The task in this entry is to find, among 10 crystals that contain tin, one whose maximum zone-centre phonon frequency without LO shift is 741.95 cm⁻¹ within 20.00 cm⁻¹. Each candidate is calculated separately with MACE-MPA-0 in MACE. The following table collects the mean nearest-neighbour distances of the candidates, taken from earlier calculations.

```
candidate           mean nearest-neighbour distance (Å)
GeSn3C2 (Imm2)                                   2.2879
Si7Sn3 (R3m)                                     2.4776
Ba2GeSnO6 (P4/mmm)                               2.1592
Zr3Ge4Sn (P-43m)                                 2.6642
KYSn2O6 (P4/mmm)                                 2.1925
Mn2GaCo4Sn (R-3m)                                2.4721
YSn3 (Cu3Au type)                                3.3399
AuSn2PO6 (Pmm2)                                  1.9863
Co2AgSn (F-43m)                                  2.6985
Cd2SiSnN4 (Pc)                                   1.9693
```

For crystals that contain tin, earlier results show that a lower maximum zone-centre phonon frequency without LO shift mostly comes with a larger mean nearest-neighbour distance. This guides my choice among the candidates.

GeSn3C2 comes first and gives 468.09 cm⁻¹. To bring the value up I take Cd2SiSnN4, whose mean nearest-neighbour distance of 1.9693 Å is smaller. It yields 749.95 cm⁻¹. So this is the crystal the search was meant to find.